## The density of TaNbCN (P3m1) as a function of biaxial strain in the (0001) plane: work so far

The question for TaNbCN (P3m1) is at which biaxial strain in the (0001) plane its density reaches 9.353 g/cm³, within 0.020 g/cm³. We answer it with PBE calculations in VASP 6.6.1. Only the settings -2.4, -1.2, 0, +1.2 and +2.4 % are available for runs.

At 0 %, the starting point, the result is 9.113 g/cm³. Our current value was too low. Physics helps here: stretching a crystal usually lowers its density. That fixes the side of the next setting, -2.4 %, and the run there gave 9.355 g/cm³. That result falls inside the tolerance, and the search ends after two runs.